**Finding a crystal with a given mean nearest-neighbour distance among crystals of space group Cmcm that contain silicon**

This record follows a search through 11 crystals of space group Cmcm that contain silicon for a mean nearest-neighbour distance of 2.488 Å, within 0.030 Å. Each candidate is calculated in turn with PBEsol, using VASP 6.6.1.

The mean atomic mass of each candidate is already known and is listed below.

```
candidate    mean atomic mass (u)
Si                             28
HfTiSi                         85
Li4SiO4                        13
Ti3TaZn2Si2                    64
LaRe2SiC                      110
HfMnSi                         87
Si3Ge                          39
Si3C                           24
YRe2SiB                       100
MgSiO3                         20
Pt3Si2                        128
```

In earlier results for crystals of space group Cmcm that contain silicon, the mean nearest-neighbour distance was mostly larger when the mean atomic mass was higher. The next candidate is chosen with this in mind. The search begins with Li4SiO4, and the result is 1.776 Å. The value lies below the target. The next candidate, YRe2SiB, has a higher mean atomic mass of 100 u and yields 2.259 Å. Since the value falls short of the target, Pt3Si2 was taken next because of its higher mean atomic mass of 128 u. The result is 2.480 Å. This crystal is the one the search was for. It took three runs to find it.